Which of 11 crystals that contain nickel has a Young's modulus of 204.3 GPa, within 2.0 GPa? To answer this, the Young's modulus is calculated for one candidate at a time with EAM in LAMMPS 22 Jul 2025. Earlier calculations provide the volume per atom of every candidate, as listed in the following table.

```
candidate	structure	volume per atom (Å³)
Fe7Co5NiPt	Amm2	11.438
CoNi2Pt	R-3m	11.880
CoNi3Pd4	R3m	13.184
FeCoNiPt	Pm	11.765
FeCoNiPd	R3m	12.302
FeNi7	C2/m	10.976
FeNiPdPt	Pmmm	12.871
NiCu3	Cu3Au type	11.609
Fe3Co3Ni5Pt	Pm	11.284
NiCu7Ag2Pt2	Pmmm	12.940
FeNi6Pd	P4/mmm	11.543
```

Earlier results for crystals that contain nickel show that those with a larger volume per atom mostly have a lower Young's modulus. This trend, which holds for crystals that contain nickel, guides the choice of candidates.

1. Beginning with FeNi6Pd, the result is 174.4 GPa.
2. Too low, so the search moves to a smaller volume per atom. Fe3Co3Ni5Pt, at 11.284 Å³, yields 159.5 GPa.
3. This goes against the rule of thumb: Fe3Co3Ni5Pt lies further from the target, showing that volume per atom is not the whole story. The search goes on. Since the result falls short of the target, FeNi7 is chosen next for its smaller volume per atom of 10.976 Å³. Its value is 203.4 GPa.

This is the crystal sought, as its value is close enough to 204.3 GPa.